Here we search among 12 crystals with the rock-salt structure for one with a lattice parameter a of 4.7960 Å, within 0.0800 Å. Each candidate is calculated in turn with r2SCAN in VASP 6.6.1. For every candidate we already know the mean atomic mass, given in the following table.

```
candidate  mean atomic mass (u)
MnSb                       88.3
ZnSe                       72.2
KCl                        37.3
CaO                        28.0
LiBe                        8.0
BiC                       110.5
KI                         83.0
LaBi                      173.9
GaN                        41.9
NdTe                      135.9
CdSe                       95.7
ScSi                       36.5
```

Among crystals with the rock-salt structure, a higher mean atomic mass has mostly gone together with a larger lattice parameter a in earlier results. This helps us decide which candidate to try.

We start with KCl, which gives 6.2984 Å.

The result is above the target, so we pick a crystal with a lower mean atomic mass. LiBe, at 8.0 u, gives 4.7243 Å.

This crystal meets the target of 4.7960 Å within the tolerance, which ends the search after two runs.